The task is to find, among 9 films with (010) faces, a crystal with an ionisation energy of 5.631 eV, to within 0.050 eV. Each candidate is calculated separately with PBEsol+D3(BJ) in GPAW. All structures had been relaxed beforehand with PBE. Earlier calculations give the band gap for every candidate. These values are collected in the following table.

| candidate | crystal structure | film | band gap (eV) |
|---|---|---|---|
| Al2CO(010) | Ima2 | 7.8 Å | 0.482 |
| SnSiO4(010) | Cmmm | 13.0 Å | 1.356 |
| AlIn2As2P(010) | Cm | 8.4 Å | 1.303 |
| GaInN2(010) | Pmc2_1 | 17.7 Å | 0.418 |
| LiBC5(010) | Amm2 | 7.6 Å | 0.618 |
| Li2AlGaO4(010) | C2/m | 7.2 Å | 2.549 |
| Ge2Sn2C(010) | Cm | 3.9 Å | 0.558 |
| Al5GaAs4P2(010) | Cm | 18.0 Å | 0.915 |
| BiSeCl(010) | Pnma | 8.3 Å | 1.971 |

Among films with (010) faces, a larger band gap has mostly gone with a higher ionisation energy in earlier results. The search uses this to choose candidates.

1. Starting with Al5GaAs4P2(010), we get 5.314 eV.
2. Since the value is below the target, the next choice is AlIn2As2P(010), whose band gap is larger at 1.303 eV. The result is 5.150 eV.
3. Against expectation, AlIn2As2P(010) moved the result away from the target. The band gap alone does not decide, and the search continues. We need a higher value and therefore a larger band gap. The next candidate, BiSeCl(010) (1.971 eV), yields 5.604 eV.

This is the crystal the search was looking for.